**Search among crystals of space group C2/m for a crystal with a prescribed minimum direct gap**

To find a crystal among 12 crystals of space group C2/m with a minimum direct gap of 2.251 eV (within 0.200 eV), candidates were calculated one after another at the HSE06@PBE level using GPAW. The crystal structures used in these calculations had previously been relaxed at the PBE level. For every candidate, the mean atomic mass was available beforehand and is given below.

| candidate | mean atomic mass (u) |
|---|---|
| K4LiInF8 | 30.72 |
| Al4GeO8 | 23.73 |
| K4LiGaF8 | 27.50 |
| AlGaS3 | 38.58 |
| Mg5ZnO6 | 23.57 |
| ZnSiO3 | 28.29 |
| LuInO3 | 67.56 |
| Ga2AsP | 61.34 |
| K4LiAlF8 | 24.45 |
| In2O3 | 55.53 |
| Hf3GeO8 | 61.34 |
| Ca2SnTeO6 | 42.25 |

The choice among the candidates is guided by earlier results for crystals of space group C2/m, in which a higher mean atomic mass mostly came with a smaller minimum direct gap.

1. The first candidate is K4LiInF8, with a calculated minimum direct gap of 6.305 eV.
2. With the result above the target, we turned to Ga2AsP, whose mean atomic mass of 61.34 u is higher, and found 1.272 eV.
3. On a linear estimate, the target should be met at a mean atomic mass near 55.38 u. In2O3, with a mean atomic mass of 55.53 u, is the nearest of the remaining crystals and gives 2.224 eV.

With this result, the search has found the crystal it was looking for, after three runs.